Calculations with rev-vdW-DF2 in VASP 6.6.1 are performed on one candidate at a time to find which of 10 crystals of space group I4/mmm has a mean nearest-neighbour distance of 1.911 Å, within 0.030 Å.

The table below lists the known mean atomic mass of each candidate.

| candidate | mean atomic mass (u) |
|---|---|
| MoN | 55 |
| Cl | 35 |
| TiH2 | 17 |
| Ca3Cu2Cl2O4 | 35 |
| HfSi2 | 78 |
| InSe | 97 |
| HgI | 164 |
| Cu2AgAu | 108 |
| Ni3CuO4 | 38 |
| Pt2Ge | 154 |

For crystals of space group I4/mmm, it is known from earlier results that the mean nearest-neighbour distance is mostly larger where the mean atomic mass is higher. This relation served as a guide in the search. For HfSi2, the first crystal calculated, the mean nearest-neighbour distance comes out as 2.683 Å. The value is too high, and TiH2, having a lower mean atomic mass of 17 u, is therefore examined. It gives 1.908 Å. With 1.908 Å, TiH2 meets the target, after two runs in total.